At which biaxial strain in the (0001) plane does the density of MgZnO2 (R3m) come to 4.18 g/cm³, within 0.01 g/cm³? Calculations with rigid-ion Morse in LAMMPS 22 Jul 2025 answer this. The settings that can be run are -1.6, -0.8, 0, +0.8 and +1.6 %, and nothing in between.

We start at 0 % and obtain 4.25 g/cm³.

So far the result is too high, and it is known that stretching a crystal usually lowers its density. The search therefore continues with +0.8 % and obtains 4.21 g/cm³.

Drawing a straight line through the last two results gives an estimate of about +1.40 %. We run at +1.6 %, the nearest available setting, and get 4.18 g/cm³.

The target of 4.18 g/cm³ is now met within the tolerance, and the search is complete.